Target: a band gap of 5.612 eV, within 0.200 eV. Candidates: 11 crystals of space group C2 that contain oxygen. Method: r2SCAN+D3(BJ)-ATM in the unnamed plane-wave code, one calculation at a time.

Each candidate has a known volume per atom from earlier work. The values are these:

```
candidate    volume per atom (Å³)
NbBr2O                       23.2
Na3LiNb4O12                  13.3
P4S3O3                       18.8
Si4GeSnO12                   13.2
Bi4Se3O3                     23.8
Y2TaNbO8                     12.2
As4S3O3                      20.6
Si2GeO6                      12.7
Si2SnO6                      13.7
Bi4S3O3                      21.7
MgHfSi2O7                    11.4
```

In crystals of space group C2 that contain oxygen, the band gap is mostly smaller where the volume per atom is larger. Earlier results show this, and we use it to choose.

Start with As4S3O3. Result: 2.441 eV.

Since the result is too low, the next candidate has a smaller volume per atom. This is MgHfSi2O7, with 11.4 Å³. Its result: 5.546 eV.

MgHfSi2O7 gives 5.546 eV. This meets the target of 5.612 eV. The search took two runs.